The goal is the share of Sn replaced by Si at which SnO2 (rutile) has a lattice parameter a of 4.7027 Å, to within 0.0300 Å. Each run uses PBEsol in VASP 6.6.1. Calculations can be done for 0, 25, 50, 75 and 100 % and for no other setting.

Start at 25 %. This gives 4.6429 Å. The value is too low. One run cannot tell the direction. We try 0 % next and get 4.7732 Å. Result of the search: no setting fits. 4.7027 Å sits between the values for the neighbours 0 % and 25 %, and both are too far off. The nearer is 25 %, at 4.6429 Å. Joining the two results by a straight line gives about 14 %.